### Searching crystals that contain lanthanum for a crystal of given bulk modulus

The task is to find which of 9 crystals that contain lanthanum reaches a bulk modulus of 64.5 GPa ±2.0 GPa. Candidates are run one by one with PBEsol in SIESTA 5.4.2.

Earlier calculations give the formation energy of each candidate:

```json
[
  {"candidate": "LaCN2F", "structure": "Cmcm", "formation energy (eV/atom)": -1.83},
  {"candidate": "LaTl3", "structure": "Cu3Au type", "formation energy (eV/atom)": -0.37},
  {"candidate": "LaPb3", "structure": "Cu3Au type", "formation energy (eV/atom)": -0.46},
  {"candidate": "LaCoSeO2", "structure": "Pmm2", "formation energy (eV/atom)": -1.87},
  {"candidate": "La4SeS3", "structure": "Pm-3m", "formation energy (eV/atom)": -2.22},
  {"candidate": "LaAl2Ni", "structure": "Cmmm", "formation energy (eV/atom)": -0.49},
  {"candidate": "La2Hg", "structure": "I4/mmm", "formation energy (eV/atom)": -0.40},
  {"candidate": "La4Se3S", "structure": "Pm-3m", "formation energy (eV/atom)": -2.10},
  {"candidate": "LaBi3", "structure": "Cu3Au type", "formation energy (eV/atom)": -0.58}
]
```

The choice uses a trend from earlier results for crystals that contain lanthanum: where the formation energy is higher, the bulk modulus is mostly lower.

First up: LaCoSeO2, giving 111.6 GPa.

Since the value is too high, the next candidate is LaTl3, whose formation energy is higher (−0.37 eV/atom). Result: 50.0 GPa.

A linear estimate from the last two points gives a formation energy of about −0.72 eV/atom. LaBi3 (−0.58 eV/atom) is nearest and gives 58.8 GPa.

Fell short. Next, LaCN2F, whose formation energy is lower at −1.83 eV/atom, gives 109.0 GPa.

The search stops here with no candidate found. Both the data so far and the guiding rule point to a formation energy between −1.83 eV/atom and −0.58 eV/atom. No untried crystal has one in that range. The closest after four runs was the value for LaBi3, 58.8 GPa.